We seek the pressure at which the volume per atom of MnNi (CsCl type) equals 11.633 Å³ to within 0.040 Å³. The calculations use PBEsol as implemented in GPAW. Runs are limited to 0, 4, 8 and 16 GPa, and no intermediate settings are available.

The first run, at 8 GPa, gives 11.407 Å³.

Physically, pressure lowers the volume per atom. As the value so far is too low, the next run was made with 4 GPa, which yields 11.624 Å³.

The deviation from the target is now within the tolerance. In all, two runs were made.